The task is to find the share of Te replaced by Se at which the density of GeSnSb2Te5 (Cm) reaches 5.597 g/cm³, within 0.030 g/cm³. This is answered by calculations with MACE-MPA-0 in MACE 0.3.16. Calculations can be carried out only at the following settings: 0, 40, 60, 80 and 100 %.

The search begins at 40 %, where the result is 5.665 g/cm³. The value is too high, and with only one run the direction is undetermined. The second run, at 60 %, gives 5.588 g/cm³. The target is thus met within the tolerance, and the search concludes after two runs. An interpolation between the runs places the exact value of 5.597 g/cm³ at about 57.7 %.